## A crystal with a given minimum direct gap among crystals that contain silicon

Task: find which of 11 crystals that contain silicon has a minimum direct gap of 1.16 eV within 0.10 eV, calculating the minimum direct gap with LDA in ABINIT for one candidate at a time. The geometries come from an earlier relaxation with r2SCAN. Each candidate's mean atomic mass is known beforehand and given below.

```
candidate,mean atomic mass (u)
Si3GeO8 (P3),23.74
SiO2 (Pccn),20.03
HfSiO4 (P321),45.10
SiGeSn2Se4S4 (C2),65.19
HfSiC2 (P6_3mc),57.65
Mg4SiGeO8 (F-43m),23.28
SiC (P3m1),20.05
SiGe4SnN8 (Pm),39.24
TiSiC2 (R3m),24.99
Mg4SiSnO8 (F-43m),26.57
Si7Sn (I-42m),39.41
```

The choice is guided by earlier results for crystals that contain silicon: a higher mean atomic mass mostly means a smaller minimum direct gap.

SiC comes first and yields 3.07 eV. Above the target, so a higher mean atomic mass is needed: SiGe4SnN8, at 39.24 u, gives 1.94 eV. Linear estimate from the last two results: mean atomic mass about 52.49 u. Closest remaining: HfSiC2 at 57.65 u, result 1.10 eV. This is the crystal sought. The search took three runs.